## Finding the pressure that gives AlGa3As2N2 (P3m1) a target change in volume per atom

Task: find the pressure at which the change in volume per atom of AlGa3As2N2 (P3m1) reaches -2.9 %, within 0.3 %. Each run calculates the change in volume per atom with PBE in CP2K. Each run must use one of the following settings: 2.5, 5, 7.5 and 10 GPa.

Run 1 at 5 GPa: -5.1 %. This is too low, and one run does not show which way to go, so a second run is made at 10 GPa. It gives -9.1 %. A straight line through the last two runs reaches the target at about 2.3 GPa. The nearest available setting, 2.5 GPa, gives -2.7 %. The result lies within the tolerance of the target, and the search stops after three runs.